Here is how I searched 12 crystals of space group Cc for a band gap of 0.793 eV, within 0.100 eV. The runs used LDA in GPAW 26.7.0, one candidate at a time. The structures were relaxed with PBE before these calculations. Here are the candidates with their known mean atomic masses:

| candidate | mean atomic mass (u) |
|---|---|
| GeO2 | 35 |
| Pb4TeS3 | 132 |
| In2SbAs | 107 |
| LiPSe2 | 49 |
| Ga2Te2S | 85 |
| AlGaInP3 | 51 |
| Zn2CdSe3 | 80 |
| Ga2S3 | 47 |
| Si2GeN4 | 26 |
| SiGeN2O | 29 |
| LiAsSe2 | 60 |
| BiSbSe3 | 114 |

For crystals of space group Cc, earlier results show a clear trend. A higher mean atomic mass usually means a smaller band gap. So I picked candidates with that in mind. I started with SiGeN2O, which gave 3.605 eV. The value was too high, so the next candidate needed a higher mean atomic mass. In2SbAs has 107 u. Its result was 0.000 eV. From the last two results, a linear estimate suggests a mean atomic mass of about 90 u. So I ran Ga2Te2S, whose mean atomic mass of 85 u is closest. That gave 0.623 eV. A linear estimate from the last two results points to a mean atomic mass near 79 u. The closest remaining candidate is Zn2CdSe3 (80 u). The result was 0.645 eV. The value was too low, so the next candidate needed a lower mean atomic mass. LiAsSe2 has 60 u. Its result was 0.626 eV. That didn't follow the rule. The result for LiAsSe2 moved away from the target, so more than mean atomic mass matters here. I kept going. Since the result was below the target, we moved to a lower mean atomic mass and took LiPSe2 (49 u), which gave 0.807 eV. That matches 0.793 eV within the tolerance. This is the one. It took six runs.